This entry seeks a crystal with a band gap of 0.8 eV, within 0.1 eV, among 15 crystals that contain selenium. Each candidate is calculated in turn with HSE06, using VASP. The known mean atomic masses of the candidates are as follows.

```
candidate        structure  mean atomic mass (u)
AlGa3Te2Se2S2           P1                    71
Ag2HgSiTeSe2O           Cm                    93
InCd2AgSe4           I-42m                    95
Cd5HgSe6              P31m                   103
Na3AsSe4             I-43m                    57
Hg3Se2S               P3m1                   132
CdSe           zinc blende                    96
SnPb5Se6              C2/m                   136
Ga4SeC2S               I-4                    52
AlCdCuHgSe4            I-4                    90
Ge4Te3Se                Cm                    94
GeSe2               P3_121                    77
ZnIn2Se4             P-42m                    87
Zn4CdTe4Se            Imm2                    96
Cd4HgTe4Se             R3m                   124
```

Within crystals that contain selenium, earlier work shows that a smaller band gap is mostly found together with a higher mean atomic mass, and candidates are chosen accordingly.

The first candidate is AlCdCuHgSe4, with a band gap of 1.2 eV. With the result above the target, Cd5HgSe6 follows, having a mean atomic mass of 103 u, which is higher. Its result is 1.3 eV. The value for Cd5HgSe6 departs from the target rather than approaching it, so the mean atomic mass is only a partial guide. With the result above the target, Cd4HgTe4Se follows, having a mean atomic mass of 124 u, which is higher. Its result is 0.8 eV. As the value meets the target of 0.8 eV within the tolerance, the search ends with this crystal.